Search over strain along [100] under uniaxial stress for ZnCdO2 (P-4m2), target volume per atom 14.40 Å³ within 0.01 Å³, using PBE in GPAW 26.7.0. Only -1.5, -0.75, 0, +0.75 and +1.5 % are available as settings.

The first setting, +1.5 %, gives 14.46 Å³. Because stretching a crystal usually gives it more volume and the current value is too high, +0.75 % is tried next. It gives 14.43 Å³.

A straight line through the last two results points to about 0.00 %. 0 % is the nearest setting and gives 14.40 Å³. The target of 14.40 Å³ is met within tolerance, so the search stops here.